### Zn2CdHgS4 (P3m1): volume per atom against biaxial strain in the (0001) plane

For Zn2CdHgS4 (P3m1), the volume per atom depends on the biaxial strain in the (0001) plane. Using Stillinger-Weber in LAMMPS, we search for the biaxial strain in the (0001) plane that gives 22.579 Å³, within 0.050 Å³. Consider only 0, +1, +2 and +3 %, since runs at any other setting are not possible here.

Start with 0 %. The result is 22.235 Å³. The current result is too low. It is known that stretching a crystal usually gives it more volume. The search therefore moves to +1 %, which gives 22.485 Å³. The value moved toward the target but did not reach it, so we continue to +3 %. The result is 22.943 Å³. The target lies between the results at +1 % and +3 %. The next run is therefore at +2 %, between them. It gives 22.736 Å³. Result. Between +1 % and +2 % there is no further setting, and the target 22.579 Å³ lies between their results. Neither is within the tolerance. The best available choice is +1 %, which gives 22.485 Å³. Interpolating linearly, the target corresponds to about +1.4 %.

The runs described above are listed below in the order in which they were made.

| strain (%) | volume per atom (Å³) |
|---|---|
| 0 | 22.235 |
| 1 | 22.485 |
| 3 | 22.943 |
| 2 | 22.736 |